Task: find the biaxial strain in the (001) plane at which PtSb2 (Pa-3) has a density of 11.160 g/cm³, within 0.020 g/cm³. The runs use PBEsol in the unnamed code. The available settings are -2.25, -1.5, -0.75 and 0 %, and no others.

At 0 %, the first run gives 10.797 g/cm³.
So far the value is too low. Since stretching a crystal usually lowers its density, we move to −1.5 %. The result is 11.038 g/cm³.
A straight line through the last two runs reaches the target at about −2.26 %. The nearest available setting is −2.25 %. It gives 11.160 g/cm³.
This meets the target 11.160 g/cm³. No further runs are needed.